### Target volume per atom in crystals of space group P-6m2

Which of 11 crystals of space group P-6m2 has a volume per atom of 17.171 Å³, within 0.300 Å³? The volume per atom is calculated with r2SCAN in the unnamed plane-wave code, one candidate at a time. The following table gives the mean atomic mass, known in advance, for all candidates:

```
candidate	mean atomic mass (u)
HfTaAlC	99.61
VW2N3	76.77
ZrTaAlC	77.79
ScZrAg6	97.93
Cu2AgSb	89.18
Sc2AlGaO6	28.26
Ni2SeS	57.10
Mg4ZnNi3O8	29.17
AlCu3	54.41
Sc3InN4	38.21
Ta3WN4	97.84
```

We rely on a trend seen in crystals of space group P-6m2. There, the volume per atom is mostly larger when the mean atomic mass is higher. The trend applies only to crystals of space group P-6m2.

For the first candidate, Cu2AgSb, the volume per atom is 17.826 Å³. Since the result is too high, the next choice is VW2N3, with a lower mean atomic mass of 76.77 u. The calculation gives 9.668 Å³. The result is below the target, so we pick a crystal with a higher mean atomic mass. This is ZrTaAlC, with 77.79 u. It yields 15.623 Å³. The range from 77.79 u to 89.18 u is where the wanted mean atomic mass should lie. That range follows from the results so far and the rule that guided the search. It contains no untried candidate. The closest result was 17.826 Å³, for Cu2AgSb. The search ends here without a match.